**A survey of crystals that contain chlorine in search of a wanted density**

The question here is which of 12 crystals that contain chlorine has a density of 3.26 g/cm³, within 0.10 g/cm³. The density is calculated with PBEsol in VASP, one candidate at a time. Below we list the mean atomic mass of all candidates, which is already known.

```
candidate     structure  mean atomic mass (u)
Na2BrCl            Amm2                  40.3
Ba2AsCl            R-3m                  96.3
Cu2H3ClO3          R-3m                  23.7
Sr4Cl7F           P-43m                  51.5
Al2Ga2P3Cl3          C2                  39.3
RbKNaInCl6        F-43m                  47.5
Cs2AgAuBr5Cl       Fmm2                 100.6
Cs2InAgCl6        Fm-3m                  70.1
CsPbIBrCl          Pmmm                 116.5
Cd3Br2Cl2F2        Fmmm                  67.3
Ag6HgCl8          Fm-3m                  75.4
RbAuCl3            C2/m                  77.8
```

The choice is guided by a trend seen in earlier results for crystals that contain chlorine: a higher mean atomic mass mostly comes with a higher density.

We begin with Na2BrCl, which gives 2.60 g/cm³.

That falls short, so a crystal with a higher mean atomic mass is next. For Cd3Br2Cl2F2, with a mean atomic mass of 67.3 u, we find 3.96 g/cm³.

Joining the two most recent results by a straight line, the target should lie at a mean atomic mass of roughly 53.4 u. We therefore try Sr4Cl7F (51.5 u) and obtain 3.25 g/cm³.

It matches the target of 3.26 g/cm³, and the search stops with this crystal.